We looked among 11 crystals of three elements for one whose bulk modulus came to 128.53 GPa, within 8.00 GPa, calculating one candidate after another with PET-OMat-S in UPET 0.3.1.

Below are the candidates together with their volume per atom, as found in earlier calculations.

| candidate | volume per atom (Å³) |
|---|---|
| Co2NiIr (R-3m) | 12.1 |
| Ag4AuBi (C2) | 20.0 |
| Ta6CN2 (P-31c) | 13.6 |
| Na5I2Cl3 (C2/m) | 27.9 |
| LaMg2Co9 (R-3m) | 13.9 |
| GaCuRe2 (P4/mmm) | 13.9 |
| CaMg2Bi2 (P-3m1) | 30.9 |
| V3MoC2 (P-3m1) | 11.4 |
| Fe2TeSe (R-3m) | 16.5 |
| Si3Ge2C3 (Fmm2) | 13.4 |
| CeCrRu (Imma) | 17.2 |

For crystals of three elements, earlier results suggested that a larger volume per atom usually meant a lower bulk modulus, so the search followed that lead.

The search began with Ta6CN2, which gave 283.05 GPa. The value was too high, pointing to a larger volume per atom. The next candidate, Na5I2Cl3 with 27.9 Å³, gave 17.85 GPa. The last two points, on a straight line, placed the target at a volume per atom of about 21.9 Å³. Among those left, Ag4AuBi with 20.0 Å³ came closest. Its result was 76.35 GPa. Since the value was below the target, Fe2TeSe was tried next, with a smaller volume per atom of 16.5 Å³. The result was 132.08 GPa. This crystal met the target, and the search ended there.